**Crystals of space group C2: selection by minimum direct gap**

Task: find which of 13 crystals of space group C2 has a minimum direct gap of 3.107 eV, within 0.200 eV. Minimum direct gap calculated one candidate at a time with G0W0@PBE in VASP. Before the runs, all structures had been relaxed with PBEsol.

Known mean atomic mass for all candidates:

| candidate | mean atomic mass (u) |
|---|---|
| Ga2Cu2SeS3 | 55.2 |
| HfTiSe2S2 | 74.7 |
| ZrHfSe2S2 | 82.0 |
| Ge2SnO6 | 40.0 |
| GeC3O8 | 19.7 |
| Al2B3N5 | 15.6 |
| B3BiO6 | 33.7 |
| SnC3O8 | 23.6 |
| ZrHfO4 | 55.6 |
| YScSi2O7 | 27.5 |
| Si2SnO6 | 30.1 |
| B3SbO6 | 25.0 |
| Si2CO6 | 18.2 |

Among crystals of space group C2, those with a higher mean atomic mass have mostly had a smaller minimum direct gap in earlier results, so the search uses mean atomic mass as a guide.

1. Began with ZrHfO4, which gives 6.370 eV.
2. Above target. The next candidate, ZrHfSe2S2, has a higher mean atomic mass of 82.0 u and returns 3.173 eV.

Accepted as the crystal looked for. Total: two runs.